The target is a density of 4.1 g/cm³, within 0.3 g/cm³, and the candidates are 10 crystals of space group P1. Calculations with PBEsol in the unnamed plane-wave code are run for one candidate after another. The mean atomic mass of each candidate is already known and is listed below.

| candidate | mean atomic mass (u) |
|---|---|
| NaI | 74.95 |
| Zr2Hf3Ti5Ta3Mo3 | 111.75 |
| ZrS4 | 43.89 |
| ScAl3N4 | 22.74 |
| Hf3Al3W2Mo2N10 | 65.80 |
| Al2Cu | 39.17 |
| Ga8N7 | 43.72 |
| MgZnBe5CdTe8 | 79.25 |
| Ge8S7 | 53.70 |
| Hf2Si3 | 88.25 |

For crystals of space group P1, earlier results indicate that the density is mostly higher where the mean atomic mass is higher. The search uses this to decide which candidate to try. The search begins with ScAl3N4, which gives 3.4 g/cm³. To bring the value up, the next candidate should have a higher mean atomic mass. The choice is Al2Cu, at 39.17 u, which gives 4.1 g/cm³. The search is complete after two runs, because this crystal matches the target within the tolerance.